We search for the biaxial strain in the (100) plane that brings the density of Ge2SiN4 (I-42d) to 5.314 g/cm³ within 0.005 g/cm³, using LDA in CP2K. Runs are available at -2.25, -1.5, -0.75 and 0 % and at no other setting.

A first calculation at 0 % gives 5.244 g/cm³.

It is known that stretching a crystal usually lowers its density. As the present result is too low, the search continues with −1.5 % and finds 5.316 g/cm³.

That meets the target of 5.314 g/cm³ within the tolerance, and the search stops after two runs.